The question is at which strain along [100] under uniaxial stress the transverse strain of Rb2Sn2O5 (P4/mmm) reaches 1.065 %, within 0.100 %. Calculations with SevenNet-0 in SevenNet answer it. Calculations can be performed at -2.4, -1.2, +1.2 and +2.4 % and at no other setting.

The search starts at −1.2 %. The result is 0.525 %.
The last result was too low. It follows from physics that a crystal that is stretched in one direction usually shrinks across it. The search accordingly proceeds to −2.4 %. The run gives 1.070 %.
This matches the target of 1.065 % closely enough. The search ends.
By interpolation, the setting for exactly 1.065 % is about −2.39 %.